You vary the pressure for Al2In2SbN3 (P3m1) until its density comes to 5.591 g/cm³ within 0.008 g/cm³. The calculations run in VASP with rev-vdW-DF2. Only the settings 0, 0.5, 1 and 2 GPa are available for runs.

The search begins at 0 GPa, which gives 5.568 g/cm³. So far the result is too low. We know that pressure raises the density. This tells us which side to search, and the next run uses 0.5 GPa, which gives 5.607 g/cm³. The target of 5.591 g/cm³ lies between the results for 0 GPa and 0.5 GPa, which are neighbours among the available settings. Neither result falls within the tolerance, so the search ends without a match. The closest is 0.5 GPa with 5.607 g/cm³, and linear interpolation puts the target at about 0.29 GPa.